This search varies the biaxial strain in the (111) plane for AlSb (zinc blende). The target minimum direct gap is 1.45 eV, within 0.03 eV. Each run is a calculation with PBEsol in FLEUR. The choice of setting is limited to 0, +1, +2 and +3 %.

Start at +3 %. The run gives 0.86 eV. The first run used a setting at one end of the range. Its value was too low. Only settings on one side remain. The next run uses +2 %. It gives 1.04 eV. A straight line through the last two runs reaches the target at about -0.3 %. The nearest available setting is 0 %. It gives 1.43 eV. This lies within the tolerance. The search is complete after three runs.